At what biaxial strain in the (0001) plane does the band gap of CsMgCl3 (P6_3/mmc) reach 5.721 eV, within 0.010 eV? We answer this with revTPSS calculations in VASP. Keep the available settings in mind. They are -4.5, -3, -1.5 and 0 %, and nothing in between.

We start at 0 %. The result is 5.582 eV.

Since the first setting was at the end of the list and gave a value that is too low, the remaining settings all lie on one side. We take -1.5 %. The result is 5.652 eV.

A straight line through the last two runs reaches the target at about -3.0 %. The nearest available setting is -3 %. It gives 5.717 eV.

This is close enough to the target of 5.721 eV, and we stop after three runs.

Below is a list of every run just described, kept in the order they were carried out.

```
strain (%),band gap (eV)
0,5.582
-1.5,5.652
-3,5.717
```